**Which of the lutetium-doped crystals that contain oxygen has the maximum gap near the Fermi level I need**

Among 12 lutetium-doped crystals that contain oxygen, I wanted one with a maximum gap near the Fermi level of 0.407 eV, to within 0.100 eV. The maximum gap near the Fermi level was calculated with PBEsol in the unnamed code for one candidate at a time.

The change in volume per atom of each candidate is already known from earlier calculations, and I list it in the table below.

```
candidate  crystal structure                      defect  change in volume (%)
LaY3O6                  P3m1  Lu-doped, cell of 40 atoms                 -0.32
PbTiO3                  P4mm  Lu-doped, cell of 40 atoms                  4.16
ScSbO4                   I-4  Lu-doped, cell of 48 atoms                  1.25
TiO2                I4_1/amd  Lu-doped, cell of 30 atoms                  3.60
BaTiO3                   R3m  Lu-doped, cell of 45 atoms                 -1.23
ZrSiO4              I4_1/amd  Lu-doped, cell of 48 atoms                  1.04
YTaO4                   C2/c  Lu-doped, cell of 24 atoms                 -0.77
WO3                   P4/ncc  Lu-doped, cell of 32 atoms                  6.49
SrSiO3      cubic perovskite  Lu-doped, cell of 40 atoms                  1.45
Sr2ScBiO6                R-3  Lu-doped, cell of 40 atoms                  0.74
ZrSO                  P4/nmm  Lu-doped, cell of 24 atoms                  1.15
MgO2                    Pa-3  Lu-doped, cell of 48 atoms                  2.34
```

Among lutetium-doped crystals that contain oxygen, a larger change in volume per atom has mostly gone with a smaller maximum gap near the Fermi level in earlier results, so I let that guide which candidate to try.

I started with Lu-doped ZrSiO4, which gives 4.645 eV.

That is too high, so next is a crystal with a larger change in volume per atom: Lu-doped WO3, with 6.49 %. It gives 0.344 eV.

That is close enough to 0.407 eV, so the search ends with this crystal.